**Pressure needed for a chosen band gap in Li3Sb (Fm-3m)**

The question is which pressure gives Li3Sb (Fm-3m) a band gap of 0.81 eV, within 0.01 eV. It was answered by calculations with PBE in Elk. Be aware that the structures were not relaxed with the same method. The relaxation was done earlier with PBEsol. Calculations are available only at the following settings: 0, 3, 6 and 9 GPa.

At 0 GPa, the starting point, the result is 0.72 eV.

The first run sat at one end of the available settings and its value came out too low. That leaves only the settings on one side, so the next run uses 3 GPa, which gives 0.76 eV.

A straight line through the last two runs reaches the target at about 6.8 GPa. The nearest available setting is 6 GPa, which gives 0.79 eV.

From the last two runs, a linear estimate places the target at about 8.0 GPa. At 9 GPa, the closest available setting, the result is 0.81 eV.

The search is finished: the result lies within the tolerance, reached in four runs.